At which thickness of a film with (100) faces does the surface energy of LaFeSi (P4/nmm) come to 1.42 J/m², within 0.01 J/m²? We answer this with PBEsol runs in VASP. The setup allows runs at 4, 6.1, 8.1 and 10.1 Å and at no other settings.

The run at 10.1 Å gives 1.57 J/m². At the extreme setting tried first, the value is too high, so only one direction is open. The next run takes 8.1 Å and returns 1.55 J/m².

Still short of the target after a step in the right direction. A run further on, at 6.1 Å, gives 1.47 J/m². We continue in the same direction, to 4 Å, since the last step falls short. Result: 1.42 J/m². This is within the tolerance, so the search stops here.